Target: a mean nearest-neighbour distance of 2.661 Å ± 0.001 Å for InAs (zinc blende). The setting varied is shear strain between [001] and [110], and each run is a PET-OMat-S calculation in UPET 0.3.1. The available settings are limited to 0, +2.25, +4.5 and +6.75 %.

The search begins at 0 %, which yields 2.681 Å. The first run used a setting at one end of the available range, and its value was too high. Only settings on one side therefore remain, and the next is +2.25 %, which gives 2.671 Å. The last two runs, joined by a straight line, point to about +4.5 %. Taking the nearest available setting, +4.5 %, gives 2.661 Å. As this is close enough to the target of 2.661 Å, no further runs were needed.